**Finding the pressure at which Ga2AsP (R3m) reaches a given minimum direct gap**

In this example, the pressure is sought at which the minimum direct gap of Ga2AsP (R3m) reaches 1.07 eV, within 0.01 eV. The question is answered by calculations with PBEsol in VASP. For this question, the settings at which runs can be carried out are 0, 0.5, 1, 1.5 and 2 GPa, and no others.

At 0 GPa, the first run gives 0.95 eV.

The first run was made at an end of the range, and the value obtained was too low. Only the settings on one side therefore remain, so 0.5 GPa is tried next. It gives 0.99 eV.

A linear estimate from the last two runs puts the target at about 1.50 GPa. Since the nearest setting that can be used is 1.5 GPa, the next run is made there. It gives 1.07 eV.

The target is therefore met within the tolerance, and the search ends here after three runs.